### Search over pressure for a wanted lattice parameter a of Rb3SbBr6 (Fm-3m)

At which pressure would the lattice parameter a of Rb3SbBr6 (Fm-3m) come to 11.63 Å, within 0.04 Å? This was determined by r2SCAN calculations in VASP. Calculations could be carried out only at 0, 1.5, 3 and 6 GPa.

The search began at 0 GPa, which gave 11.98 Å. The run left the value too high. As pressure usually shortens the lattice parameters, the setting was moved to 3 GPa, and the result was 11.42 Å. The last two runs, joined by a straight line, pointed to about 1.9 GPa. At 1.5 GPa, the closest available setting, the result was 11.65 Å. The run at 1.5 GPa gave 11.65 Å, which met the target of 11.63 Å. The search took three runs.